For InP3O9 (Cc), the biaxial strain in the (001) plane giving a minimum direct gap of 7.01 eV (within 0.01 eV) is determined by a series of PBE0@PBE runs in GPAW 26.7.0. Structures relaxed previously with PBE were used for these calculations. Calculations are available for -0.8, 0, +0.8 and +1.6 % only.

Starting at -0.8 %, a value of 7.11 eV is obtained. The first run was made at the extreme setting and gave a value that is too high, so only settings on one side remain. The next run, at 0 %, gives 7.07 eV. The direction was correct, though the target was not yet reached. At +0.8 %, further along, 7.01 eV is obtained. The target is thus met within the tolerance after three runs.

The complete sequence of runs is given in the table below.

| strain (%) | minimum direct gap (eV) |
|---|---|
| -0.8 | 7.11 |
| 0 | 7.07 |
| 0.8 | 7.01 |